For InAs (zinc blende), which thickness of a film with (110) faces gives a minimum direct gap of 0.21 eV, to within 0.06 eV? Calculations with LDA, run in GPAW, will tell us. Structural relaxation was done beforehand, with PBE. Calculations can only be run at the following settings: 4.4, 8.7, 13.1 and 17.5 Å.

We start at 8.7 Å, which gives 0.67 eV. This lies above the target, and one point alone does not tell us which way to move. At 13.1 Å we obtain 0.37 eV. We are getting closer but have not yet reached the target. A run further on, at 17.5 Å, gives 0.21 eV. That is within the tolerance, so the search finishes after three runs.